For ZnS (zinc blende), I determine with PBEsol calculations in GPAW the share of Zn replaced by Cu at which the lattice parameter a comes to 5.297 Å within 0.010 Å. Calculations were feasible at 0, 25, 75 and 100 % and at no other setting.

I begin at 75 %, where I find 5.198 Å.

The value lies below the target. With only one point I cannot tell the direction, so I try 0 % next and obtain 5.357 Å.

A straight line through the last two runs reaches the target at about 28 %. The nearest available setting is 25 %, which gives 5.303 Å.

This matches the target of 5.297 Å within the tolerance, so I stopped the search after three runs.